Which of the crystals of space group R3m has the wanted effective electron mass: work so far

Among 9 crystals of space group R3m, we want one with an effective electron mass of 0.20 mₑ, accepting a deviation of up to 0.03 mₑ. The candidates are run one by one with PBEsol in Quantum ESPRESSO.

Below are the values of minimum direct gap for all candidates, as obtained in earlier calculations.

```
candidate	minimum direct gap (eV)
Mg3HgTe3Se	0.756
TlNO3	3.018
CaAlInO4	2.456
Y2ScAl2N5	2.447
In4CdP4Se	0.393
Mg4HgS5	1.248
NaAsCO	2.981
YAsO3	4.438
SrMgSO	2.242
```

We let earlier results guide the search. For crystals of space group R3m, those with a larger minimum direct gap have mostly shown a larger effective electron mass.

1. The search begins with In4CdP4Se, with an effective electron mass of 0.04 mₑ.
2. The target lies higher, so we went to a crystal with a larger minimum direct gap: Mg3HgTe3Se, at 0.756 eV, which gives 0.10 mₑ.
3. Drawing a straight line through the last two results, we expect the target at a minimum direct gap of roughly 1.361 eV. Mg4HgS5, with 1.248 eV, is the nearest remaining candidate and gives 0.20 mₑ.

This time the result is within the tolerance: Mg4HgS5 has 0.20 mₑ, found after three runs.